Looking for the biaxial strain in its plane that gives GaS (single layer) a minimum direct gap of 2.01 eV (within 0.04 eV). Using PW91 in FLEUR. Note on geometry. Relaxed earlier with PBE, a different method. We can compute at 0, +1.2, +2.4 and +3.6 % and at no other settings.

First calculation at 0 % gives 2.26 eV. The value from the first run was too high. That run was already at an end of the available settings. So the search moves to the one side left. Next is +1.2 %, with 1.98 eV. That is within the tolerance. We stop here.